Locating the biaxial strain in the (001) plane that yields a desired minimum direct gap for BaSrZr2O6 (P4/mmm)

For BaSrZr2O6 (P4/mmm), we vary the biaxial strain in the (001) plane until the minimum direct gap matches 3.21 eV to within 0.01 eV, calculated with PBEsol in GPAW. Runs can be carried out only at 0, +1.2, +2.4 and +3.6 %, with no intermediate settings.

The search begins at 0 %, with a result of 3.26 eV.

The first run used a setting at one end of the available range and gave a value above the target, so only settings on one side remain. The next run, at +1.2 %, gives 3.20 eV.

This value falls inside the tolerance, which concludes the search.

By interpolation, the setting for exactly 3.21 eV is about +1.00 %.